To find the biaxial strain in the (001) plane for which the mean nearest-neighbour distance of CoAgAu2 (Pmm2) equals 2.835 Å within 0.001 Å, we run a series of MACE-MPA-0 calculations in MACE 0.3.16. We can run calculations at 0, +0.5, +1 and +1.5 %, and at no other settings.

At 0 %, the starting point, the result is 2.816 Å.
It is well established that stretching a crystal usually moves its atoms apart. With the current value too low, the sensible next choice is +0.5 %, and it yields 2.826 Å.
A straight line through the last two runs reaches the target at about +0.95 %. The nearest available setting is +1 %, which gives 2.835 Å.
This is close enough to the target of 2.835 Å, within the tolerance, and the search ends after three runs.